### A target change in volume per atom among yttrium-doped crystals

Among 10 yttrium-doped crystals, the aim is to find one with a change in volume per atom of 0.83 %, within 0.05 %. The change in volume per atom is calculated with PBE in VASP, one candidate at a time. The table below lists the distance to the site's neighbours for each candidate. These values come from earlier calculations.

| candidate | crystal structure | defect | mean distance to neighbours (Å) |
|---|---|---|---|
| BaSr2P2O8 | R-3m | Y-doped, cell of 26 atoms | 2.7686 |
| CaSc2SnO6 | R3 | Y-doped, cell of 40 atoms | 2.2636 |
| Hf3GeO8 | P-43m | Y-doped, cell of 24 atoms | 2.3526 |
| ZrMo2 | cubic Laves | Y-doped, cell of 24 atoms | 3.2188 |
| ZrWC | P3m1 | Y-doped, cell of 27 atoms | 2.3826 |
| MgZn3Cd2O6 | R3 | Y-doped, cell of 24 atoms | 2.1769 |
| ZrHfO4 | P2_1 | Y-doped, cell of 24 atoms | 2.2866 |
| HfZn2O4 | spinel | Y-doped, cell of 28 atoms | 2.1361 |
| HfIr3 | Cu3Au type | Y-doped, cell of 32 atoms | 2.8576 |
| CaCuO2 | P4/mmm | Y-doped, cell of 32 atoms | 2.4302 |

Earlier work on yttrium-doped crystals links the distance to the site's neighbours to the change in volume per atom inversely. Where the distance to the site's neighbours is larger, the change in volume per atom mostly falls. This guides the selection. The first candidate is Y-doped ZrWC. Its change in volume per atom comes out as 1.02 %. Too high a value calls for a larger distance to the site's neighbours. The candidate Y-doped BaSr2P2O8, with 2.7686 Å, is calculated next and gives 1.09 %. The result for Y-doped BaSr2P2O8 moved away from the target, against the rule of thumb. The distance to the site's neighbours is therefore not all that counts. The search goes on. Since the result is too high, a candidate with a larger distance to the site's neighbours is chosen. Y-doped HfIr3 has a distance to the site's neighbours of 2.8576 Å and gives 0.83 %. With this result the sought crystal is found. The search is complete.